The aim is to find which of 12 crystals of space group P6/mmm has a density of 8.501 g/cm³, to within 0.200 g/cm³. The density is calculated with r2SCAN in the unnamed code, one candidate at a time. The mean atomic mass of each candidate is already known and is listed below.

| candidate | mean atomic mass (u) |
|---|---|
| AgC6 | 26 |
| CaPd5 | 95 |
| InNi | 87 |
| SrAu5 | 179 |
| CeYCo6B4 | 52 |
| HfAl2 | 77 |
| YSi2 | 48 |
| CaZn2 | 57 |
| Ti4Al3 | 39 |
| SrPd5 | 103 |
| AlB2 | 16 |
| MgCo6Ge6 | 63 |

Among crystals of space group P6/mmm, a higher mean atomic mass has mostly gone with a higher density in earlier results, and the choice of candidates is guided by this.

The first calculation, for AlB2, yields 3.184 g/cm³. That falls short, so the next candidate is InNi, with a higher mean atomic mass of 87 u. The calculation gives 8.465 g/cm³. The search therefore ends here, after two runs, with this crystal as the answer.